The goal is an in-plane stress of -1.4 GPa, within 0.2 GPa, for GaInSbAs (Pmm2). The setting to adjust is the biaxial strain in the (100) plane, and each run uses PBE+D3 in GPAW 26.7.0. Runs can only be set up at the following settings: -2.4, -1.2, +1.2 and +2.4 %.

The first run, at +1.2 %, gives 1.3 GPa. So far the result is too high, and it is known that more stretching needs more tensile stress. The search therefore continues with -1.2 % and obtains -1.3 GPa. The target of -1.4 GPa is now met within the tolerance, and the search is complete.